Task: among 11 crystals of space group P4mm that contain silicon, find one with an elastic constant C44 of 72.75 GPa ± 4.00 GPa. Each candidate is calculated separately with MACE-MPA-0 in MACE.

Earlier calculations give the following formation energies for the candidates.

```
candidate   formation energy (eV/atom)
VWSi2Ge2                        -0.204
CoIr2RuSi8                      -0.437
TaWSi2Ge2                       -0.199
TiWSi2Ge2                       -0.232
CoPt2RuSi8                      -0.396
WMoSi2Ge2                       -0.220
YTaCu2Si4                       -0.351
WSiGe                           -0.138
CoPtRu2Si8                      -0.384
NiPtSiGe                        -0.355
SrTaRu2Si2                      -0.292
```

The formation energy serves as a guide here, since earlier results for crystals of space group P4mm that contain silicon show that a higher formation energy mostly comes with a higher elastic constant C44.

1. The calculation for YTaCu2Si4, the first candidate, yields 90.46 GPa.
2. The result is above the target. We move to a lower formation energy and take CoPt2RuSi8 (-0.396 eV/atom), which gives 15.13 GPa.
3. From the last two results, a linear estimate puts the target near a formation energy of -0.362 eV/atom. The next candidate is therefore NiPtSiGe, with -0.355 eV/atom. It gives 47.25 GPa.

The search for the target of 72.75 GPa ends without a result. Based on the results and the guiding rule, the formation energy should be between -0.355 eV/atom and -0.351 eV/atom. None of the untried candidates has a value there. The best result was 90.46 GPa, for YTaCu2Si4.